Calculations with PET-OMat-S in UPET are used to answer one question: at which strain along [001] under uniaxial stress does Li3CuB4C4 (P2/m) reach a density of 3.015 g/cm³, within 0.004 g/cm³? Only a fixed set of settings can be run: -1.5, 0, +1.5 and +3 %.

Our first run is at +3 %. It yields 2.997 g/cm³. Here the result is too low. Since stretching a crystal usually lowers its density, we can tell where to look rather than guess. The next run uses 0 %, and it yields 3.048 g/cm³.

A straight line through the last two runs reaches the target at about +1.9 %. The nearest available setting is +1.5 %, which gives 3.014 g/cm³. This meets the target of 3.015 g/cm³ within the tolerance. The search took three runs.